# Searching crystals that contain cadmium for a given formation energy

Which of 9 crystals that contain cadmium has a formation energy of -0.42 eV/atom, within 0.03 eV/atom? I calculate the formation energy with r2SCAN in the unnamed plane-wave code, one candidate at a time. Earlier calculations give the mean nearest-neighbour distance for each candidate, as listed here.

```
candidate            mean nearest-neighbour distance (Å)
Cd3Cu2Sn3O8 (C2)                                    1.99
Cd2SiSnP4 (I-4)                                     2.37
La2MgCdAg4 (P4/mmm)                                 3.12
SrCd2AsP (P4mm)                                     2.73
CdS (wurtzite)                                      2.54
ThLa2Cd3Ir3 (Amm2)                                  2.89
Cd4SeS3 (Pmm2)                                      2.56
CdSiBi2 (I-42d)                                     2.75
ZnCd3Hg2O6 (Cm)                                     2.11
```

In earlier results for crystals that contain cadmium, the mean nearest-neighbour distance and the formation energy mostly rise together: a larger mean nearest-neighbour distance usually means a higher formation energy. I let this guide the search.

I begin the search with CdS and obtain -0.83 eV/atom. This is too low, so I take a crystal with a larger mean nearest-neighbour distance next: ThLa2Cd3Ir3, whose mean nearest-neighbour distance is 2.89 Å. It gives -0.63 eV/atom. The result is below the target. I therefore choose La2MgCdAg4, with a larger mean nearest-neighbour distance of 3.12 Å, and get -0.26 eV/atom. After three runs, I have not found the crystal I am looking for. The results so far and the rule that guided the search put its mean nearest-neighbour distance between 2.89 Å and 3.12 Å, but none of the candidates I have not yet tried falls in that range. The closest result was for La2MgCdAg4, at -0.26 eV/atom.